This section reports on a search among 12 crystals of space group P-4m2 for one with a Young's modulus of 53.1 GPa, with a tolerance of 4.0 GPa. Each candidate is calculated in turn with r2SCAN in the unnamed plane-wave code.

The candidates and their mean nearest-neighbour distances, as known from earlier calculations, are summarised below.

\begin{tabular}{lr}
\hline
candidate & mean nearest-neighbour distance (Å) \\
\hline
NbV5Ni2 & 2.406 \\
In2AsN & 2.363 \\
Ga2SbAs & 2.529 \\
Hg2TeS & 2.663 \\
InAuSb2 & 2.713 \\
Al2SbAs & 2.536 \\
Al3CuP2Se2 & 2.384 \\
Zn2SeO & 2.174 \\
GaInP2 & 2.426 \\
Lu2O3 & 2.216 \\
Al3CuP2S2 & 2.321 \\
AlInAs2 & 2.514 \\
\hline
\end{tabular}

Earlier results for crystals of space group P-4m2 show that those with a larger mean nearest-neighbour distance mostly have a lower Young's modulus, and this guides the choice of candidates.

The first candidate is Ga2SbAs, whose Young's modulus comes out as 98.1 GPa. The last result is too high, so a crystal with a larger mean nearest-neighbour distance was taken next: Hg2TeS, with a mean nearest-neighbour distance of 2.663 Å. It gave 23.5 GPa. As the value is too low, the search moved to a smaller mean nearest-neighbour distance, taking Al2SbAs (2.536 Å). The outcome was 95.0 GPa. After three runs, the search is closed without a suitable crystal. The results obtained, read together with the guiding rule, place the required mean nearest-neighbour distance between 2.536 Å and 2.663 Å. No untried candidate lies within these bounds. The nearest value recorded was 23.5 GPa, for Hg2TeS.